## Finding the biaxial strain in the (110) plane that gives GaAs (zinc blende) the wanted mean nearest-neighbour distance

The question for this entry: at which biaxial strain in the (110) plane does the mean nearest-neighbour distance of GaAs (zinc blende) reach 2.476 Å, within 0.001 Å? We answer it with PBEsol calculations in GPAW 26.7.0. The setup allows runs at -1, 0, +1 and +2 % and at nothing in between.

Starting point: +1 %, which gives 2.470 Å. Our last value was too low, and since stretching a crystal usually moves its atoms apart, we know where to look next. The run at +2 % gives 2.477 Å. That is within the tolerance, so the search ends here.